One candidate at a time, calculations with SCAN in VASP determine the minimum direct gap until one of 11 crystals that contain silicon gives 1.490 eV within 0.060 eV.

For each candidate, the volume per atom is already known from earlier calculations:

| candidate | structure | volume per atom (Å³) |
|---|---|---|
| SiGe | Pmc2_1 | 21.3 |
| SiGe | R-3m | 21.3 |
| Si13C | R3 | 18.2 |
| Si5Ge7 | Pm | 21.6 |
| ZrSiC2 | P3m1 | 13.3 |
| Si5Ge | C2/m | 20.4 |
| Mg4SiGeO8 | F-43m | 9.6 |
| SiC3 | P-4m2 | 7.9 |
| HfSiC2 | P3m1 | 13.0 |
| TiSiC2 | P3m1 | 11.6 |
| Si2SnPbO8 | Cmmm | 10.3 |

Earlier results for crystals that contain silicon show that those with a larger volume per atom mostly have a smaller minimum direct gap. This guides the choice of candidates.

A calculation for Si5Ge7, the first candidate, gives a minimum direct gap of 0.705 eV.

Since the value lies below the target, the search picks Si13C, whose volume per atom of 18.2 Å³ is smaller. It gives 1.589 eV.

The result exceeds the target. The search moves to a larger volume per atom and takes Si5Ge (20.4 Å³), which gives 1.070 eV.

The search ends without a match. The results so far and the rule that guides the search place the wanted crystal at a volume per atom between 18.2 Å³ and 20.4 Å³, but no untried candidate falls in that range. The closest result belongs to Si13C, at 1.589 eV.